**Selecting among crystals that contain scandium by effective hole mass**

The aim is to identify one of 10 crystals that contain scandium with an effective hole mass of 0.327 mₑ, accurate to 0.070 mₑ, and PBE calculations in VASP are carried out candidate by candidate. The table below lists the band gap of each candidate, taken from earlier calculations.

```
candidate   structure  band gap (eV)
ScAlGa6O12         P1            2.5
SrScGaO4         I4mm            3.1
Sc2GaInN4       I-4m2            1.6
Y2ScInN4         Cmme            0.8
YScO3            P2/m            3.5
Y2ScAl3N6        Pmmm            0.8
ScAl6InN8        R-3m            1.4
Sc4GaIn2N7       Imm2            1.1
ScAl2GaN4          Cm            2.9
Sc2Ga2InN5       R-3m            1.0
```

Earlier results for crystals that contain scandium point to a common trend: where the band gap is larger, the effective hole mass is mostly larger as well. This relation guided the choice of candidates. Calculated first, Sc2GaInN4 has an effective hole mass of 0.820 mₑ. As the result exceeds the target, the search turns to a crystal with a smaller band gap, namely Sc4GaIn2N7 (1.1 eV), and obtains 0.532 mₑ. Because the last value is too high, Y2ScInN4 is chosen next for its smaller band gap of 0.8 eV, yielding 0.385 mₑ. As this result meets the target within the tolerance, this crystal is the one being looked for, and the search was complete after three runs.